Runs with PBE in ABINIT 10.8.3 were carried out on Si (diamond) to find the pressure that gives a volume per atom of 19.22 Å³, within 0.06 Å³. The runs are limited to 0, 1.5, 3, 4.5 and 6 GPa, and no other settings can be calculated.

A first run was made at 0 GPa, giving 20.45 Å³.

The value obtained so far is too high. Since pressure lowers the volume per atom, the next run is made with 3 GPa, which gives 19.81 Å³.

A linear estimate from the last two runs places the target near 5.8 GPa. The closest available setting is 6 GPa, where 19.26 Å³ was obtained.

The value is accepted, since it falls within the tolerance of the target. The search ends after three runs.